This search looks for the shear strain between [0001] and [1-100] that gives AlN (wurtzite) a lattice thermal conductivity at 300 K of 305.36 W/(m K), allowing 0.30 W/(m K). All runs are done in VASP with PBEsol. The settings at which a run can be performed are 0, +0.75, +1.5 and +2.25 %, and no intermediate values are available.

At 0 %, the first calculation yields 311.41 W/(m K). The first run used the outermost setting and gave a value that is too high. Only settings on one side remain, so the next run uses +0.75 %. It gives 308.24 W/(m K). A straight line through the last two runs reaches the target at about +1.43 %. The nearest available setting is +1.5 %, which gives 307.06 W/(m K). By a linear estimate through the last two points, the target lies at about +2.58 %. The next run uses +2.25 % and yields 305.19 W/(m K). This meets the target of 305.36 W/(m K) within the tolerance, and the search is complete after four runs.